We search for the pressure that brings the lattice parameter a of WPb2 (P6_222) to 5.5574 Å within 0.0020 Å, using PBE in VASP 6.6.1. Runs are available at 0, 0.5, 1 and 1.5 GPa and at no other setting.

At 0 GPa, the first calculation yields 5.5718 Å.

With the value too high, the study turns to the side that the physics favours, because pressure usually shortens the lattice parameters. It runs 0.5 GPa and obtains 5.5579 Å. The result lies within the tolerance, which ends the search after two runs.